Which of 11 crystals that contain iridium has a density of states near the Fermi level of 0.38 states/eV per atom, to within 0.02 states/eV per atom? Candidates are calculated one after another with r2SCAN in VASP. The following table lists the mean nearest-neighbour distance of the candidates, taken from previous calculations.

```
candidate            mean nearest-neighbour distance (Å)
V2IrRuO6 (R3)                                     1.9771
IrRu (R-3m)                                       2.6996
HfTiIr6 (Fm-3m)                                   2.7590
AlIr (Pnma)                                       2.5331
NiPdIrSi6 (Imm2)                                  2.3646
LaIr2 (cubic Laves)                               2.8819
Al4Ni2IrRu (Pmm2)                                 2.5040
IrRu3 (Imm2)                                      2.6555
Cu7Ir (P4/mmm)                                    2.5357
TaAlCoIr (P4mm)                                   2.5495
Co3IrMo4 (Pmm2)                                   2.6089
```

In earlier results for crystals that contain iridium, those with a larger mean nearest-neighbour distance have, for the most part, a higher density of states near the Fermi level. The selection of candidates takes this into account. TaAlCoIr is taken as the starting candidate, and its density of states near the Fermi level is found to be 0.57 states/eV per atom. With the value too high, NiPdIrSi6 is chosen next for its smaller mean nearest-neighbour distance of 2.3646 Å. The calculation returns 0.16 states/eV per atom. From the last two results, a linear estimate suggests a mean nearest-neighbour distance of about 2.4638 Å. The nearest candidate still available is Al4Ni2IrRu, with a mean nearest-neighbour distance of 2.5040 Å. It returns 0.41 states/eV per atom. After three runs, the search is closed without a result. The rule used to select candidates, taken together with the values already computed, places the required mean nearest-neighbour distance between 2.3646 Å and 2.5040 Å. No untried candidate lies in this range. Of the crystals examined, Al4Ni2IrRu came nearest, with 0.41 states/eV per atom.